Finding the thickness of a film with (010) faces that gives GaAlSb2 (Cm) a target ionisation energy

The target here is an ionisation energy of 4.762 eV for GaAlSb2 (Cm), accepted within 0.020 eV. Runs at different values of the thickness of a film with (010) faces are calculated with PBE in VASP until one meets it. Runs are available only at the following settings: 4.4, 6.6, 8.8 and 11 Å.

A first run is made at 8.8 Å. It gives 4.697 eV. The value is too low. Since one run alone does not tell which direction raises it, a second run follows at 11 Å, giving 4.665 eV.

The last step increased the distance to the target, so the next setting, 4.4 Å, lies on the other side. It gives 4.976 eV. With the target between the values found at 4.4 Å and 8.8 Å, the search continues at 6.6 Å, in between. The result is 4.748 eV. With this result inside the tolerance, the workflow stops, having used four runs in total.

Here is the complete set of runs from this workflow, arranged by the order of execution.

```
thickness (Å)  ionisation energy (eV)
8.8                             4.697
11                              4.665
4.4                             4.976
6.6                             4.748
```